Searching crystals that contain molybdenum for a given mean nearest-neighbour distance

We want to find, among 12 crystals that contain molybdenum, one with a mean nearest-neighbour distance of 2.5992 Å (within 0.0200 Å). Each candidate is calculated in turn using PET-OMAD-S in UPET. For each candidate, the known mean atomic mass is given in the following table.

| candidate | structure | mean atomic mass (u) |
|---|---|---|
| HfTiMo2C4 | C2/m | 58.3 |
| TiCoAuMo | P4mm | 99.9 |
| Ta3Mo3CN5 | P2 | 76.1 |
| MoSi2 | P6_222 | 50.7 |
| MoP2 | Cmc2_1 | 52.6 |
| V2WMoSi8 | Cmm2 | 50.5 |
| TiMo3CN3 | P3m1 | 48.7 |
| Zr3Mo3Si2 | R32 | 77.2 |
| WMo | Cmmm | 139.9 |
| NbWMo2 | Heusler | 117.2 |
| Ti2Mo2Si3Ge | Pm | 55.6 |
| TaV2MoCN3 | P3m1 | 54.1 |

In crystals that contain molybdenum, the mean atomic mass and mean nearest-neighbour distance have tended to move together in earlier results: a higher mean atomic mass mostly means a larger mean nearest-neighbour distance. That guides the search.

I started with MoP2, whose mean nearest-neighbour distance comes out as 2.2702 Å. That falls short, so the next candidate is TiCoAuMo, with a higher mean atomic mass of 99.9 u. Its result is 2.5954 Å. So this is the one, and the search ends after two runs.